**Reaching a target minimum direct gap in ZnTe (zinc blende) by varying the pressure**

The question addressed by these WC calculations in FLEUR MaX-R8.1 is at which pressure the minimum direct gap of ZnTe (zinc blende) equals 1.283 eV, within a tolerance of 0.009 eV. The geometries of the crystals come from an earlier relaxation with PBEsol. Runs can be performed at 0, 0.5, 1, 1.5 and 2 GPa, and at no settings in between.

We start at 0 GPa, where the calculation yields 1.196 eV. The opening run sat at one end of the available settings, and the value it produced was too low. The remaining candidates all lie on one side, so 0.5 GPa comes next. Its result is 1.241 eV. According to a straight line through the previous two runs, the target lies at about 0.97 GPa. At 1 GPa, the setting closest to this, the calculation gives 1.285 eV. This meets the target of 1.283 eV within the tolerance, so the search stops after three runs.

Each run mentioned above appears in the table that follows, in the order in which it was performed.

```json
[
  {"pressure (GPa)": 0, "minimum direct gap (eV)": 1.196},
  {"pressure (GPa)": 0.5, "minimum direct gap (eV)": 1.241},
  {"pressure (GPa)": 1, "minimum direct gap (eV)": 1.285}
]
```